Using PBEsol in ABINIT, I look for the strain along [110] under uniaxial stress at which the volume per atom of Ca3SbN (Pm-3m) equals 21.88 Å³, within 0.03 Å³. For this exercise, runs are possible at -2, -1, 0, +1 and +2 % only.

I start at 0 % and get 22.15 Å³. With the value too high, I look at what we know: stretching a crystal usually gives it more volume. This points me to −1 %, and that run gives 22.00 Å³. I fit a straight line to the last two runs and read off about −1.8 %. The run at −2 %, the nearest available setting, gives 21.86 Å³. Close enough: the search finishes here, after three runs in total.